# Minimum direct gap screening of crystals that contain aluminium against a target value

Among 9 crystals that contain aluminium, one is sought whose minimum direct gap equals 1.179 eV to within 0.090 eV. Calculations with PBE+D3(BJ) in SIESTA are made for a single candidate at a time. The crystal structures were relaxed beforehand with LDA, a different method from the one used for the values here. The mean atomic mass is already known for every candidate and is listed below.

| candidate | structure | mean atomic mass (u) |
|---|---|---|
| AlGaIn2As2P2 | Pmm2 | 67.27 |
| GaAlAs2 | P-4m2 | 61.64 |
| AlB3As2P2 | R3m | 33.90 |
| Al3In2As3P2 | R3m | 59.73 |
| Al2GaN3 | P6_3mc | 27.62 |
| Al3GaSbAs3 | Cm | 62.15 |
| AlAs | wurtzite | 50.95 |
| AlGaO3 | R3c | 28.94 |
| AlP | wurtzite | 28.98 |

Earlier results for crystals that contain aluminium show that those with a higher mean atomic mass mostly have a smaller minimum direct gap, and this guides the choice of candidates.

1. Starting with AlB3As2P2 gives a minimum direct gap of 1.518 eV.
2. This is too high, so a crystal with a higher mean atomic mass comes next: AlAs, whose mean atomic mass is 50.95 u. It gives 1.992 eV.
3. Contrary to expectation, AlAs takes the value further from the target, which shows that the mean atomic mass does not determine everything. The search goes on. With the value above the target, a candidate with a higher mean atomic mass is needed, and Al3GaSbAs3 (62.15 u) gives 1.195 eV.

This meets the target of 1.179 eV to within tolerance, and the search among the crystals ends.